To establish the pressure at which the lattice parameter a of Cu4AgAs3S4 (Pm) equaled 5.0633 Å to within 0.0200 Å, a series of PBE calculations was run in GPAW 26.7.0. Only the settings 0, 2, 4 and 8 GPa were available for the calculations.

The first run, at 0 GPa, gave 5.4727 Å. The result was too high, so the next setting was taken on the side indicated by the relation that pressure usually shortens the lattice parameters. 4 GPa was then calculated, giving 5.1783 Å. Since the last change was in the correct direction but too small, we continued to 8 GPa and obtained 5.0538 Å. This met the target of 5.0633 Å within the tolerance, completing the search after three runs. Exactly 5.0633 Å would be reached at about 7.69 GPa, as estimated by interpolation between the runs.